The pressure at which Pb (fcc) attains a given density

The question is at which pressure the density of Pb (fcc) reaches 11.58 g/cm³, within 0.05 g/cm³. Calculations with AM05 in SIESTA answer it. No settings other than 0, 1, 2 and 4 GPa were accessible to the calculations.

Starting at 0 GPa, the result is 11.08 g/cm³.

It is known that pressure raises the density. As the current value is too low, the next run uses 2 GPa and gives 11.57 g/cm³. With this value inside the tolerance, no further runs are needed.